For Zn3HgTeS3 (Cm), we search for the strain along [001] under uniaxial stress that brings the minimum direct gap to 0.485 eV. A result within 0.007 eV counts as a match. The method is r2SCAN, and the program is the unnamed code. The runs are limited to -1.5, -0.75, 0, +0.75 and +1.5 %.

At -1.5 %, the first run gives 0.516 eV. The search started at one end of the range, and the result was too high. That leaves only the settings on one side. I chose 0 % for the next run. The result was 0.446 eV. A linear estimate from the last two runs gives about -0.84 %. The closest setting we have is -0.75 %. The run there gives 0.481 eV. This is within the tolerance of the target, so the search ends.

The next table shows every run in the order it was done.

| strain (%) | minimum direct gap (eV) |
|---|---|
| -1.5 | 0.516 |
| 0 | 0.446 |
| -0.75 | 0.481 |